Problem: at which biaxial strain in the (0001) plane does the mean nearest-neighbour distance of ZnS (P6_3mc) reach 2.3330 Å, within 0.0010 Å? I answer this with r2SCAN calculations in VASP 6.6.1. I can only carry out calculations at -1.6, -0.8, 0, +0.8 and +1.6 % and at no other setting.

A first run at -1.6 % yields 2.3133 Å. 0 % is the next setting I try, because the value is too low and stretching a crystal usually moves its atoms apart. It yields 2.3324 Å. That is close enough to the target of 2.3330 Å, and I stop.